At which biaxial strain in the plane normal to [001] does the energy above the undeformed crystal of Cu3N (Pm-3m) come to 3.2 meV/atom, within 1.0 meV/atom? This is determined by calculations with PBEsol in the unnamed code. Calculations are restricted to the settings +0.6, +1.2, +1.8, +2.4 and +3 %.

A first run at +1.8 % gives a value of 8.0 meV/atom.

Status: the value is too high. It is known that the energy rises as the crystal is deformed further. Setting +1.2 % lies on the side this indicates, and its result is 3.6 meV/atom.

This meets the target: at +1.2 % the value is 3.6 meV/atom, after two runs.